Finding the biaxial strain in the (0001) plane that gives WMoTe2Se2 (P3m1) a chosen effective hole mass

Calculations with LDA in GPAW 26.7.0 are used to find the biaxial strain in the (0001) plane at which the effective hole mass of WMoTe2Se2 (P3m1) comes to 0.92 mₑ, within 0.01 mₑ. Before these calculations, the structures were relaxed with PBE+D3(BJ). Only the settings 0, +0.75, +1.5 and +2.25 % are available for runs.

Starting at +2.25 %, the calculation gives 0.87 mₑ. A result below the target from the first run, made at an extreme setting, leaves only one side of the range to explore. The search therefore moves to +0.75 %, where the value is 0.97 mₑ. A straight line through the last two runs reaches the target at about +1.50 %. The nearest available setting is +1.5 %, which gives 0.92 mₑ. With 0.92 mₑ at +1.5 %, the target is reached. In total, three runs were made.